Searching crystals of space group I4_1/amd for a given density

Problem: from 11 crystals of space group I4_1/amd, find a crystal with a density of 9.345 g/cm³ (tolerance 0.300 g/cm³). The density is computed with r2SCAN in VASP 6.6.1 for one candidate at a time. The following table gives the known mean atomic mass of every candidate.

```
candidate  mean atomic mass (u)
NaBiO2                     66.0
LiLuO2                     53.5
Sn                        118.7
AuCl                      116.2
RuO2                       44.4
Au2Ge                     155.5
WO2                        71.9
ScAsO4                     30.6
MgCuO2                     30.0
CaO2                       24.0
YGaN2                      46.7
```

Among crystals of space group I4_1/amd, earlier results show a common trend: the higher the mean atomic mass, the higher the density, in most cases. This trend directs the search.

1. First, YGaN2 is calculated, with a density of 6.227 g/cm³.
2. The last value is too low. Choosing a higher mean atomic mass leads to WO2, with a mean atomic mass of 71.9 u, which gives 11.029 g/cm³.
3. Joining the last two results by a straight line gives a mean atomic mass of about 63.1 u for the target. Among those left, NaBiO2 is closest, at 66.0 u, and it gives 7.463 g/cm³.

After three runs, the search stops. The guiding rule, applied to the results so far, calls for a mean atomic mass between 66.0 u and 71.9 u, and no candidate that remains untried has a mean atomic mass in that interval. The nearest value was found for WO2: 11.029 g/cm³.